## Locating the strain along [001] under uniaxial stress that yields a desired volume per atom for AlAs (zinc blende)

This section locates the strain along [001] under uniaxial stress at which the calculated volume per atom of AlAs (zinc blende) equals 23.030 Å³, within 0.020 Å³. All runs use PBEsol in VASP 6.6.1. Calculations are available only at 0, +1.5, +3 and +4.5 %.

A first calculation at +3 % returns 23.156 Å³. 0 % is chosen next because the value is too high and stretching a crystal usually gives it more volume. This run gives 22.921 Å³. A linear estimate from the last two points places the target near +1.4 %. We run the closest setting, +1.5 %, and obtain 23.036 Å³. No further adjustment is required, as this result meets the tolerance.